## Searching crystals of space group P3m1 that contain selenium for a target mean nearest-neighbour distance

This record asks which of 9 crystals of space group P3m1 that contain selenium has a mean nearest-neighbour distance of 2.589 Å, to within 0.010 Å. The mean nearest-neighbour distance is calculated for one candidate at a time with r2SCAN in the unnamed code. The candidates and their previously known mean atomic mass are listed here.

| candidate | mean atomic mass (u) |
|---|---|
| BeCd5Te4Se2 | 103.3 |
| Zn2TeSe | 84.3 |
| Cd2TeSe | 107.8 |
| Zn2HgTe2Se | 110.9 |
| Hg2TeSe | 151.9 |
| Zn2Hg2SeS3 | 88.4 |
| Mg3SeS2 | 36.0 |
| ZnCd5Se3S3 | 80.0 |
| Mg3Cu3SeS5 | 41.9 |

Earlier results for crystals of space group P3m1 that contain selenium show that those with a higher mean atomic mass mostly have a larger mean nearest-neighbour distance, and this guided the choice of candidates.

Starting with ZnCd5Se3S3, the calculated mean nearest-neighbour distance is 2.533 Å. Too low. Moving to a higher mean atomic mass, the search takes Zn2Hg2SeS3, at 88.4 u, which returns 2.419 Å. Against expectation, Zn2Hg2SeS3 took the result away from the target. Clearly more than mean atomic mass is involved. The search proceeds with the remaining candidates. To bring the value up, a candidate with a higher mean atomic mass is needed. Hg2TeSe, whose mean atomic mass is 151.9 u, gives 2.722 Å. Taking the last two results as points on a straight line places the target at a mean atomic mass near 124.0 u. With 110.9 u, Zn2HgTe2Se is the nearest remaining candidate. It gives 2.583 Å. The search ends with this crystal, whose result is within the tolerance.